# Selecting from crystals that contain lithium by volume per atom

Which of 10 crystals that contain lithium has a volume per atom of 9.38 Å³, within 0.60 Å³? The volume per atom is calculated for one candidate at a time with PET-MAD-S 1.6 in UPET 0.3.1.

The mean atomic mass of each candidate is already known and is listed below.

```
candidate    structure  mean atomic mass (u)
Li2CuTeS3I          Cm                  53.5
Na6LiAgS4         C2/m                  31.7
LiCl         rock salt                  21.2
LiMgF3            Cmcm                  17.6
Li4RhH4           I4/m                  15.0
LiAl2AgS4          I-4                  37.1
Li2AuSb          F-43m                  83.2
Li3AuB4C4         P2/m                  25.8
LiCuHgPbTe4        I-4                 123.6
Li4CuAgAs2         R3m                  43.6
```

For crystals that contain lithium, earlier results indicate that the volume per atom is mostly larger when the mean atomic mass is higher. The search makes use of this.

The first candidate is Na6LiAgS4, with a volume per atom of 22.90 Å³. Because this is too high, the search moves to LiMgF3, a crystal with a lower mean atomic mass of 17.6 u. Its result is 9.70 Å³. The search thus ends with this crystal, which meets the target within the tolerance.